Here the search runs over 13 crystals that contain gallium, seeking a maximum zone-centre phonon frequency without LO shift of 370 cm⁻¹ within 20 cm⁻¹. We compute one candidate at a time, with PET-OMat-S+D3(BJ) in UPET 0.3.1. Earlier calculations give the following values of bulk modulus for the candidates.

```
candidate           bulk modulus (GPa)
Al2GaP2N (P3m1)                 100.78
Ga2B3PN4 (Imm2)                 222.88
Ga7InTe3Se5 (P3m1)               28.39
TaGaC2 (P6_3mc)                 158.84
Ga2CdPbAs4 (I-42m)               54.88
AlGa2As3 (Cm)                    68.74
GaAlAs2 (R3m)                    69.85
Al2Ga2BP5 (R3m)                  95.11
Ga3InSb4 (P-43m)                 46.90
Ga3In2N5 (R3m)                  148.12
GaSb3Te5Se (Pm)                  33.35
Al3Ga2As3P2 (Imm2)               75.95
GaIn3Se4 (P2_1/m)                29.08
```

In earlier results for crystals that contain gallium, candidates with a higher bulk modulus have mostly had a higher maximum zone-centre phonon frequency without LO shift, which points the search in a useful direction. The search begins with Al3Ga2As3P2, which gives 436 cm⁻¹. The value exceeds the target, so we turn to a crystal with a lower bulk modulus. For AlGa2As3, at 68.74 GPa, the result is 374 cm⁻¹. This is the crystal we were looking for, and the search ends here.